We look for a crystal with an elastic constant C13 of 78.67 GPa, give or take 6.00 GPa, among 15 crystals of three elements. Each candidate is calculated in turn with SevenNet-0 in SevenNet. From earlier calculations, the volume per atom of each candidate is already known. The values are listed below.

```
candidate  structure  volume per atom (Å³)
AlCuO2          P3m1                11.295
Si3PbC4          R3m                12.245
PdPtSe2        P-3m1                19.128
Ca2PbF6        P-3m1                15.173
Fe2Co3Pt3      P-4m2                13.089
LuTaS4         P-4m2                19.993
HfTi2N3        P-3m1                10.326
K4LiF5          R-3m                17.324
NaBiTe2         R-3m                33.469
Mn2FePt       P4/mmm                13.050
CdSnS3           R32                22.892
Eu2SeO          R-3m                22.316
Zn4SnO5          R3m                13.526
Ba3Ru2O7      I4/mmm                14.971
TiSiO4       P-42_1m                 9.317
```

In crystals of three elements, as earlier results show, the elastic constant C13 mostly decreases as the volume per atom becomes larger. This served as our guide in the search.

1. First we calculate Mn2FePt and obtain 109.13 GPa.
2. Since the value is too high, the next choice is K4LiF5, with a larger volume per atom of 17.324 Å³. Its result is 22.15 GPa.
3. A straight-line estimate through the latest two results gives a volume per atom of about 14.547 Å³. Of the candidates not yet calculated, Ba3Ru2O7 lies nearest, at 14.971 Å³, and yields 79.13 GPa.

This crystal is the one the search was after. Finding it took three runs in total.